Target: a lattice parameter a of 3.2103 Å, within 0.0100 Å, for Sc3InN4 (Pmmm). Setting varied: share of Sc replaced by Al. Method: MACE-MPA-0+D3(BJ) in MACE 0.3.16. No setting other than 0, 33.3, 66.7 and 100 % can be run.

At 33.3 %, the first run yields 3.1150 Å. The value lies below the target. With one point the direction is unknown, so a second run follows at 100 %, giving 2.9766 Å. That moved away from the target, so the search turns to 0 % on the other side, which gives 3.2071 Å. The result lies close enough to 3.2103 Å, within the tolerance, and the search is complete.